**Search over biaxial strain in the (010) plane for a target density in YInN2 (P2_1/m)**

Calculations with r2SCAN in VASP 6.6.1 are used to find the biaxial strain in the (010) plane at which the density of YInN2 (P2_1/m) equals 7.14 g/cm³ to within 0.02 g/cm³. Only -1.5, 0, +1.5 and +3 % are available as settings for the runs.

At +3 %, the first calculation yields 6.75 g/cm³. Status: the value is too low. It is known that stretching a crystal usually lowers its density. Setting +1.5 % lies on the side this indicates, and its result is 6.88 g/cm³. By a linear estimate the target lies at about -1.5 %. The nearest setting, -1.5 %, is run next and gives 7.14 g/cm³. That meets the target of 7.14 g/cm³ within the set tolerance, so no further runs are needed.